Calculations with r2SCAN in VASP 6.6.1 are used to locate the biaxial strain in the (001) plane at which the volume per atom of RbAuSe (Cmcm) equals 34.95 Å³ to within 0.10 Å³. Runs are available only at 0, +1.5, +3 and +4.5 %.

At 0 %, the starting point, the result is 32.99 Å³. The result so far is too low. Since stretching a crystal usually gives it more volume, the next run uses +3 %, which gives 34.22 Å³. A linear estimate from the last two runs puts the target near +4.8 %. The closest setting available is +4.5 %, and it yields 34.91 Å³. This is within the tolerance, and the search ends.